Runs with PBEsol in VASP 6.6.1 are used to find the strain along [1-100] under uniaxial stress that brings the volume per atom of Ba3Si6N2O12 (P-3) to 13.61 Å³, within 0.01 Å³. The choice is limited to -2, -1, 0, +1 and +2 %, since runs are possible only there.

A first run at 0 % yields 13.66 Å³.

-1 % comes next and gives 13.60 Å³. It was chosen because the value so far is too high and stretching a crystal usually gives it more volume. The result is within the tolerance, and no further run is needed.